Picking one crystal from crystals of space group C2/m by its minimum direct gap

Among 16 crystals of space group C2/m, one with a minimum direct gap of 0.6 eV, within 0.1 eV, is sought. Each candidate gets its own LDA calculation in CP2K. The candidates, with mean nearest-neighbour distance as known from earlier calculations:

```
candidate	mean nearest-neighbour distance (Å)
Sc4GaN5	2.18
MgTiO3	1.84
Sc2AlN3	2.12
InBiSe3	2.75
Ga2O3	1.86
In4GeO8	1.99
MgP2O6	1.58
ZrGe3O8	1.89
MgSb2O6	1.94
Y2ScGaN4	2.23
Si2Ge	2.34
Zr3Se2S4	2.55
CaZnO2	2.06
Mg6ZnCdSe8	2.69
MgAs2O6	1.73
BiI	3.05
```

Among crystals of space group C2/m, a larger mean nearest-neighbour distance has mostly gone with a smaller minimum direct gap in earlier results, so that guides which candidate to try.

1. Starting with Y2ScGaN4: 1.2 eV.
2. The value lies above the target. A larger mean nearest-neighbour distance is called for, and Si2Ge, at 2.34 Å, gives 1.0 eV.
3. Following a straight line through the last two results, a mean nearest-neighbour distance of about 2.56 Å should fit. Zr3Se2S4, with 2.55 Å, is the nearest remaining and gives 0.6 eV.

The search ends here, with this crystal as the answer.